## Finding the thickness of a hydrogen-capped film with (10-11) faces that gives C (R-3) a chosen band gap

The task: find the thickness of a hydrogen-capped film with (10-11) faces at which the band gap of C (R-3) comes to 2.96 eV, within 0.03 eV. The runs use PBEsol in VASP 6.6.1. We may pick from 4, 7.1, 10.3 and 13.4 Å. No other setting can be run.

The first run, at 4 Å, gives 3.52 eV. Because the first run sat at the end of the range and came out too high, only one side can be searched. 10.3 Å is tried next. It yields 2.95 eV. Close enough. The target of 2.96 eV is reached, and the search ends after two runs.